At which biaxial strain in the (001) plane does the band gap of GeSnO4 (P2_1/c) come to 2.384 eV, within 0.008 eV? This is determined with HSE06@PBE in GPAW 26.7.0. Prior to these calculations, the structures were relaxed with PBE. Computations were restricted to -0.5, 0, +0.5 and +1 %.

Starting at 0 %, the result is 2.438 eV. This is too high, and one run does not show which way to go, so a second run is made at +0.5 %. It gives 2.387 eV. The result matches the target of 2.384 eV within tolerance, and no further runs are needed.